At which strain along [0001] under uniaxial stress does the uniaxial stress of BaInAuAs2 (P3m1) reach 1.8 GPa, within 0.2 GPa? Calculations with rev-vdW-DF2 in VASP should answer this. The choice is limited to -3, -1.5, +1.5 and +3 %. Settings in between can't be run.

The search begins at -1.5 %, with a result of -0.9 GPa. So far the result is too low. We know that more stretching needs more tensile stress. That points to +1.5 %, which gives 0.9 GPa. The last two runs, joined by a straight line, point to about +3.0 %. So the next run is at +3 %, the nearest setting available, and it gives 1.7 GPa. Good enough. The search is finished.

Here are the runs from this text, listed in order.

```json
[
  {"strain (%)": -1.5, "uniaxial stress (GPa)": -0.9},
  {"strain (%)": 1.5, "uniaxial stress (GPa)": 0.9},
  {"strain (%)": 3, "uniaxial stress (GPa)": 1.7}
]
```